To see where the mean nearest-neighbour distance of Ca5Se4O (I4/mmm) comes to 2.65 Å within 0.01 Å, I varied the pressure and calculated each case with optB88-vdW in SIESTA 5.4.2. Of all the settings, only 0, 2, 4 and 8 GPa are open to me for runs.

At 0 GPa, the first result was 2.70 Å. The value so far was too high. Since pressure usually brings the atoms closer together, I knew which side to go to, and the next run at 4 GPa gave 2.66 Å. That falls within the tolerance, so I did not need further runs. It took two runs in all.